I looked for the share of Ga replaced by Zn at which the lattice parameter b of Ga4InSb5 (Cm) comes to 4.353 Å, within 0.003 Å, using PBEsol in GPAW. Runs are possible only at 0, 8.33, 12.5 and 25 %.

Run one, at 8.33 %: 4.372 Å. Too high. One point does not tell which way to move, so the next run is at 0 % and gives 4.380 Å.

Drawing a straight line through the last two results puts the target near 28.1 %. I ran the nearest setting, 25 %, and got 4.321 Å. From a straight line through the last two points, the target falls at about 11.4 %. At 12.5 %, the nearest setting, the result is 4.354 Å. The result is within the tolerance. The search is finished after four runs.

For reference, the full list of runs, oldest first:

| share replaced (%) | b (Å) |
|---|---|
| 8.33 | 4.372 |
| 0 | 4.380 |
| 25 | 4.321 |
| 12.5 | 4.354 |